## Finding a crystal with a set electronic permittivity among crystals that contain oxygen

Goal: find, among 10 crystals that contain oxygen, a crystal whose electronic permittivity is 4.52 give or take 0.20. Method: PBE, code: VASP, one crystal per run. Earlier calculations give the band gap for each candidate, as listed below.

```
candidate         structure  band gap (eV)
Hf2TiO6                Immm          1.637
Al2CuAgO4             P-6m2          1.030
LiNbO3     cubic perovskite          1.684
ZrTiGe2O6              P4mm          1.687
NaLaTi2O6             Fm-3m          1.777
SiO2                     C2          5.638
KClO3                   R3m          5.247
KCaCO3F               P-6m2          4.350
SrCaTi2O6              P4mm          1.794
Ca4SO3                Pm-3m          2.874
```

A useful guide for crystals that contain oxygen: in earlier results, a larger band gap mostly came with a lower electronic permittivity. We choose candidates with this in mind.

For Hf2TiO6, the first candidate, the electronic permittivity is 6.80.

Too high. The next candidate is KCaCO3F, with a larger band gap of 4.350 eV, and it gives 2.39.

The linear estimate says a band gap of about 3.040 eV. We pick Ca4SO3, whose band gap of 2.874 eV is the closest available, and obtain 4.30.

Below target, so we go to SrCaTi2O6, whose band gap is smaller at 1.794 eV. Result: 5.71.

No crystal was found in this search. The rule we followed, read together with the values calculated so far, puts the band gap of the wanted crystal between 1.794 eV and 2.874 eV. We have no untried candidate in that interval, so the search stops. Of everything computed, Ca4SO3 came nearest, with 4.30.